Selecting one of the crystals that contain oxygen by its band gap

The task is to find, among 12 crystals that contain oxygen, one with a band gap of 6.89 eV ± 0.20 eV. Candidates are calculated one by one with PBE in GPAW. The crystal structures used here were relaxed beforehand with LDA.

For all candidates the mean atomic mass is known in advance.

| candidate | mean atomic mass (u) |
|---|---|
| CO2 (P4_12_12) | 15 |
| AgBiO2 (R-3m) | 87 |
| TiIrO4 (Cmmm) | 51 |
| InHO2 (Pmn2_1) | 37 |
| Si2GeO6 (C222) | 25 |
| Sc2TiZnO6 (R3) | 30 |
| GaCuO2 (P6_3/mmc) | 41 |
| TaRuO4 (Cmmm) | 58 |
| HfTiPb2O6 (P4mm) | 74 |
| Ca2ZrPbO6 (P4/mmm) | 47 |
| NbGeO4 (I-4m2) | 38 |
| YScTa2O8 (P2) | 52 |

Earlier results for crystals that contain oxygen show that a higher mean atomic mass mostly goes with a smaller band gap. This guides the choice among the candidates. The search starts with HfTiPb2O6. The result is 1.64 eV. This is below the target. A candidate with a lower mean atomic mass is needed, and Sc2TiZnO6 (30 u) is chosen. It gives 3.28 eV. The result lies below the target. Next is CO2, with a lower mean atomic mass of 15 u. It gives 6.80 eV. This is the crystal that was sought. The search ends.